# Screening crystals of space group C2/m by formation energy

Goal: among 11 crystals of space group C2/m, one with a formation energy of −1.56 eV/atom, within 0.10 eV/atom. The formation energy is calculated per candidate with PBEsol in VASP 6.6.1.

Known values of the mean nearest-neighbour distance from earlier calculations are given for all candidates in the table below.

| candidate | mean nearest-neighbour distance (Å) |
|---|---|
| Zn4Fe3 | 2.5515 |
| GaBiTe3 | 2.8709 |
| TaAlN2O | 1.9115 |
| Zn2SeS | 2.5101 |
| Pd3Sb4 | 2.7101 |
| LaAlCu2O4 | 1.8917 |
| Co2NiSn2S2 | 2.2910 |
| ZrHfV4N6 | 2.0330 |
| MgAl4SnO8 | 1.8944 |
| Li2LaAlO4 | 1.9020 |
| Ca2LaRuO6 | 2.0741 |

Among crystals of space group C2/m, a larger mean nearest-neighbour distance has mostly gone with a higher formation energy in earlier results. The search uses this to choose candidates.

The first candidate is Zn4Fe3. Its formation energy comes out as 0.06 eV/atom. This is too high, so the next candidate has a smaller mean nearest-neighbour distance: ZrHfV4N6, with 2.0330 Å. It gives −1.40 eV/atom. The last two results, joined by a straight line, point to a mean nearest-neighbour distance near 1.9762 Å. Running TaAlN2O, whose mean nearest-neighbour distance of 1.9115 Å is the nearest among those left, gives −1.49 eV/atom. The result matches the target of −1.56 eV/atom, so this is the crystal sought. The search ends after three runs.